**Finding a set minimum direct gap among crystals that contain phosphorus**

This search covers 13 crystals that contain phosphorus. The target minimum direct gap is 0.385 eV, within 0.080 eV. Candidates are calculated one after the other with PBEsol+D3 in GPAW 26.7.0. The crystal structures were relaxed beforehand with r2SCAN, a different method. The table gives the known mean atomic mass of each candidate.

| candidate | structure | mean atomic mass (u) |
|---|---|---|
| Mg3Si2GeP6 | C2 | 32.3 |
| Zn2PHS5 | P-1 | 35.9 |
| ZnInPTe | R3m | 84.7 |
| AlIn3AsP3 | P3m1 | 67.4 |
| AlGa3P4 | Cm | 45.0 |
| BaCd2P2 | P-3m1 | 84.8 |
| Al3InAsP3 | Pmm2 | 45.5 |
| AlGa4As4P | Imm2 | 63.7 |
| Zn2PHO5 | P-1 | 27.0 |
| Ga5As3P2 | Imm2 | 63.5 |
| Al3InP4 | P-4m2 | 40.0 |
| Al6PN5 | Cm | 21.9 |
| AlP | wurtzite | 29.0 |

Earlier data on crystals that contain phosphorus: mean atomic mass and minimum direct gap mostly move in opposite directions. So a higher mean atomic mass points to a smaller minimum direct gap. This guides the selection.

The search starts with AlGa3P4. Result: 1.426 eV. The last result is too high, so the search moves to a higher mean atomic mass. AlIn3AsP3 (67.4 u) gives 0.525 eV. Above the target. Next candidate: ZnInPTe, with a higher mean atomic mass of 84.7 u. Result: 0.405 eV. It meets the target of 0.385 eV within the tolerance. The search stops after three runs.